## A search over biaxial strain in the (100) plane for a target volume per atom of RuWMoO8 (Cm)

At which biaxial strain in the (100) plane does RuWMoO8 (Cm) have a volume per atom of 12.915 Å³, within 0.030 Å³? We answer this question with PBEsol calculations in VASP 6.6.1. The calculations are possible at -1.5, -0.75, 0, +0.75 and +1.5 % and at no other setting.

We start at 0 % and obtain 13.174 Å³. So far the result is too high. We know that stretching a crystal usually gives it more volume. This points to -0.75 %, which yields 13.045 Å³. We fit a straight line to the last two runs and find the target at roughly -1.51 %. Running at -1.5 %, the nearest available setting, gives 12.917 Å³. Since the value is within the tolerance, the search ends.